Among 15 crystals of three elements, I want one whose effective hole mass is 1.5 mₑ, within 0.1 mₑ. I run PBE+D3(BJ) in CP2K, one candidate after another. Before computing the values, I relaxed the structures with PBEsol. Earlier calculations give the band gap of each candidate:

| candidate | structure | band gap (eV) |
|---|---|---|
| LuGaO3 | C2/m | 2.9 |
| Si4SnC5 | I-4 | 1.8 |
| Al8AsP7 | P3m1 | 1.9 |
| Al5As2P3 | Cm | 1.5 |
| SiGe5N8 | F-43m | 2.0 |
| Si5GeN8 | Cc | 4.3 |
| Al3AsP2 | P3m1 | 1.4 |
| Li5SbO | F-43m | 0.8 |
| GaBP2 | P-4m2 | 0.4 |
| TlCu7O4 | C2/m | 0.5 |
| SnSiO4 | P2 | 2.2 |
| GaAl3As4 | Cc | 1.4 |
| Al3InAs4 | Cc | 1.3 |
| Mg2ZnO3 | C2/m | 2.7 |
| MgCO3 | R-3c | 5.0 |

I rely on a trend seen in earlier results for crystals of three elements: a larger band gap usually means a larger effective hole mass.

I start with Al3InAs4. Its effective hole mass comes out at 0.2 mₑ. Too low a result was obtained, and the next candidate, Mg2ZnO3, was picked for its larger band gap of 2.7 eV. Its result is 1.4 mₑ. Mg2ZnO3 reaches 1.4 mₑ, close enough to 1.5 mₑ, after two runs.